## Selecting one of the point defects in crystals that contain nickel by change in volume per atom

The aim is to find which of 11 point defects in crystals that contain nickel has a change in volume per atom of 3.009 %, to within 0.200 %. The change in volume per atom is calculated for one candidate at a time with PBEsol in CP2K 2026.2.

Earlier calculations give the following values of distance to the site's neighbours for the candidates.

| candidate | crystal structure | defect | mean distance to neighbours (Å) |
|---|---|---|---|
| Co2NiPtSi4 | Pm | 6.25% Al | 2.4999 |
| ZnNiSn2 | P-3m1 | 25% Ag, −2% biaxial strain in the (0001) plane | 2.7958 |
| TiNiSn | I-4m2 | 25% Nb, +0.75% biaxial strain in the (001) plane | 2.5652 |
| NiMo | P4/mmm | 25% W, +1.6% biaxial strain in the (001) plane | 2.6342 |
| NiS | NiAs type | 8.33% Cu | 2.4436 |
| Co3NiSi8 | Pmmm | Cu-doped, cell of 24 atoms | 2.3795 |
| MnNiGe | P6_3/mmc | 25% Au | 2.8577 |
| HfNi2Si2 | I4/mmm | 25% Cu | 2.2945 |
| Zr2Ni | I4/mcm | 25% Ag | 2.7957 |
| NiPdSi | P-62m | 16.7% Ge | 2.5303 |
| CaNiH3 | cubic perovskite | Mg-doped, cell of 40 atoms | 2.4685 |

Earlier results for point defects in crystals that contain nickel show that those with a larger distance to the site's neighbours mostly have a larger change in volume per atom, and this guides the choice of candidates.

The first candidate is NiMo with 25% W, whose change in volume per atom comes out at 0.059 %. This is too low, so a crystal with a larger distance to the site's neighbours comes next: ZnNiSn2 with 25% Ag, whose distance to the site's neighbours is 2.7958 Å. It gives 1.936 %. The value falls short of the target, so the next candidate should have a larger distance to the site's neighbours. MnNiGe with 25% Au, at 2.8577 Å, gives 10.034 %. On the basis of the search rule and the values obtained, the required distance to the site's neighbours lies between 2.7958 Å and 2.8577 Å. None of the candidates not yet calculated has a distance to the site's neighbours in this interval, and the search therefore stops here. The nearest value obtained was 1.936 %, for ZnNiSn2 with 25% Ag.